## Finding the share of Li replaced by Cs that gives LiF (rock salt) a chosen shear modulus

I tried to determine the share of Li replaced by Cs at which LiF (rock salt) reaches a shear modulus of 51 GPa, allowing a deviation of 2 GPa. All runs were done with PBEsol in Quantum ESPRESSO. The settings available to me were 0, 25, 75 and 100 %, and no others.

For a starting point I chose 75 %. This gave 12 GPa. The first result was too low. To see which direction would bring it up, I also calculated at 100 % and got 11 GPa.

The change was in the wrong direction, so I switched to 25 % on the opposite side and got 17 GPa. I had moved in the right direction but was still short of the target, so my next run was at 0 %, further along. The result was 52 GPa. The result is within the tolerance, which ended the search after four runs.